## Screening of crystals that contain iron for density

The task is to identify which of 14 crystals that contain iron has a density of 8.84 g/cm³, within 0.20 g/cm³. The density is calculated for one candidate at a time with LDA in CP2K 2026.2.

The table below lists the known mean atomic mass for each candidate.

| candidate | structure | mean atomic mass (u) |
|---|---|---|
| Fe2SeS | Pmc2_1 | 55.7 |
| FeAs | NiAs type | 65.4 |
| InFeH2O4 | Amm2 | 29.6 |
| Mg2FeH6 | Fm-3m | 12.3 |
| FeNi2Se4 | spinel | 69.9 |
| FeSe2 | P6_3/mmc | 71.3 |
| FeNiTe2 | P-3m1 | 92.4 |
| FeNi2Te4 | spinel | 97.7 |
| NaSc2FeO6 | R-3 | 26.5 |
| Fe3PO7 | R3m | 28.2 |
| Mn3Fe | Cu3Au type | 55.2 |
| ScFeBiSbO6 | R3 | 52.8 |
| MnFe | WC type | 55.4 |
| FeSe | Cmme | 67.4 |

The selection relies on a trend seen in earlier results for crystals that contain iron: those with a higher mean atomic mass mostly have a higher density.

A first calculation, for Mg2FeH6, gives 2.90 g/cm³. Since the result falls short of the target, the next candidate should have a higher mean atomic mass. This is FeNiTe2 (92.4 u), which gives 8.98 g/cm³. This crystal meets the target of 8.84 g/cm³ within the tolerance and is the one sought.